Using VASP and PBEsol, we search for the biaxial strain in the (0001) plane at which AlCuTe2 (P3m1) reaches a volume per atom of 25.949 Å³ within 0.060 Å³. Calculations are available only at the following settings: -3, -2, -1 and 0 %.

We begin at 0 % and obtain 27.061 Å³. So far the result is too high. We know that stretching a crystal usually gives it more volume. Following that, the next run uses -2 % and yields 26.309 Å³. Fitting a straight line to the last two results puts the target at roughly -3.0 %. Running at -3 %, the nearest setting, gives 25.948 Å³. With this result inside the tolerance, the search ends after three runs.

All of the runs discussed in the steps above are summarised in the table that follows, in the order they were made.

```
strain (%)  volume per atom (Å³)
0                         27.061
-2                        26.309
-3                        25.948
```